Calculations with PBE+D3(BJ) in Quantum ESPRESSO 7.5 are carried out at several settings of pressure in order to determine where the volume per atom of LuAl2BiO6 (Fm-3m) reaches 10.13 Å³, within 0.03 Å³. Runs can be carried out at 0, 3, 6 and 9 GPa only.

At 0 GPa, the starting point, the calculation returns 10.19 Å³.
At this stage the result is too high. It is known that pressure lowers the volume per atom. The search therefore moves to 3 GPa, where the calculated value is 10.05 Å³.
The workflow reports no setting within the tolerance. The target of 10.13 Å³ falls between the results for the adjacent settings 0 GPa and 3 GPa. The smaller deviation occurs at 0 GPa, which gives 10.19 Å³, and a straight-line interpolation between the two results reaches the target at about 1.3 GPa.